### Locating the pressure at which Sr (fcc) reaches a target entropy at 298 K

The target is an entropy at 298 K of 51.9 J/(K·mol of atoms) for Sr (fcc), with a tolerance of 0.1 J/(K·mol of atoms). We vary the pressure and calculate each setting with PBEsol in VASP. We can run the calculation at 0, 0.5, 1 and 1.5 GPa, and at no other setting.

We start at 0 GPa and obtain 52.8 J/(K·mol of atoms). Because the first run already sat at the end of the range and came out too high, every remaining setting lies on one side of it. We therefore continued with 1 GPa and obtained 51.1 J/(K·mol of atoms).

A linear estimate from the last two runs puts the target near 0.53 GPa. We run at 0.5 GPa, the closest setting available, and get 51.9 J/(K·mol of atoms). The result lies within the tolerance, which completes the search after three runs.

The following table gathers the runs described so far, in the sequence in which they were made.

| pressure (GPa) | entropy at 298 K (J/(K·mol of atoms)) |
|---|---|
| 0 | 52.8 |
| 1 | 51.1 |
| 0.5 | 51.9 |